Finding the shear strain between [100] and [010] that gives ZrAs2 (Pnma) the wanted mean nearest-neighbour distance

Using VASP with PBE, I searched for the shear strain between [100] and [010] at which the mean nearest-neighbour distance of ZrAs2 (Pnma) comes to 2.743 Å, within 0.004 Å. For this check, the available settings are 0, +2.25, +4.5 and +6.75 %, so the answer has to come from one of those.

At +6.75 % the result is 2.670 Å.
The value from the first run is too low, and that run used the end setting of the range. So the only settings worth trying are on the opposite side. With +2.25 % the result is 2.722 Å.
Drawing a straight line through the last two results puts the target near +0.4 %. I ran the nearest setting, 0 %, and got 2.741 Å.
That is within the tolerance, so the search stops here.